I wanted to find the pressure at which SiO2 (P3_221) had a density of 2.780 g/cm³, to within 0.020 g/cm³, and ran PBEsol calculations in VASP 6.6.1 to find it. I was limited to runs at 0, 1.5, 3 and 6 GPa, so no intermediate settings were tried.

Starting at 0 GPa, I got 2.579 g/cm³. Since pressure raises the density and the current value was too low, the next run went to 1.5 GPa. That run gave 2.691 g/cm³. A linear estimate from the previous two points gave about 2.7 GPa. I ran the nearest available setting, 3 GPa, which gave 2.788 g/cm³. That was within the tolerance of the target, so the search stopped there.